The question addressed was at what pressure the change in volume per atom of BP (zinc blende) would be −2.1 %, with a tolerance of 0.2 %. It was answered by a series of PBE+D4 calculations in CP2K. Only the settings 2, 4, 6 and 8 GPa were accessible to the calculations.

The initial setting was 2 GPa, for which −1.1 % was obtained. Because the opening run sat at an extreme of the range and its result exceeded the target, the search continued from the one side left open. Setting 4 GPa was tried next and yielded −2.2 %. This met the target of −2.1 % within the tolerance, and no further runs were made.